Which of 9 crystals of space group R-3m has a minimum direct gap of 3.194 eV, within 0.100 eV? The minimum direct gap is calculated with PBEsol+D3(BJ) in SIESTA 5.4.2, one candidate at a time. The following table lists the known mean atomic mass of each candidate:

```
candidate,mean atomic mass (u)
BaMgC2O6,28.17
NaTlO2,64.84
Bi2Te3,160.15
BaCdC2O6,36.98
KLaS2,60.53
BaZnC2O6,32.27
KBiS2,78.05
LuOF,69.99
LaAgF4,53.80
```

The choice of candidates draws on a trend seen in crystals of space group R-3m. There, a higher mean atomic mass mostly goes with a smaller minimum direct gap. The first candidate is NaTlO2. Its minimum direct gap comes out at 0.794 eV. The result falls short. We turn to a crystal with a lower mean atomic mass: BaMgC2O6, at 28.17 u. Its result is 4.059 eV. The last two results define a straight line. It reaches the target at a mean atomic mass of roughly 37.89 u. BaCdC2O6, at 36.98 u, is the nearest candidate left, and it gives 2.732 eV. Drawing a straight line through the last two results suggests a mean atomic mass of about 33.91 u. Next is BaZnC2O6, which comes nearest with 32.27 u. It returns 3.156 eV. That makes this crystal the answer. It took four runs to find it.